This entry searches 8 crystals of space group P4/nmm for one with an elastic constant C44 of 95.35 GPa, allowing 2.00 GPa. I calculate candidates in turn with PBE, using VASP. Earlier calculations provide the volume per atom for all candidates, listed here.

\begin{tabular}{lr}
\hline
candidate & volume per atom (Å³) \\
\hline
BaZnNF & 16.462 \\
BaZnPF & 20.701 \\
NaLiTe & 25.326 \\
NbAsO5 & 13.571 \\
BaZnAsF & 21.909 \\
BaZnSbF & 24.702 \\
ZrSiO & 13.399 \\
SrGeN2 & 14.405 \\
\hline
\end{tabular}

For crystals of space group P4/nmm, those whose volume per atom is larger have mostly had an elastic constant C44 that is lower, according to earlier results. That guides which candidate comes next.

Starting with NbAsO5, the elastic constant C44 is 37.85 GPa. Too low, so I pick ZrSiO, whose volume per atom is smaller at 13.399 Å³. Its result is 94.83 GPa. This is the crystal that was looked for, so the search ends here.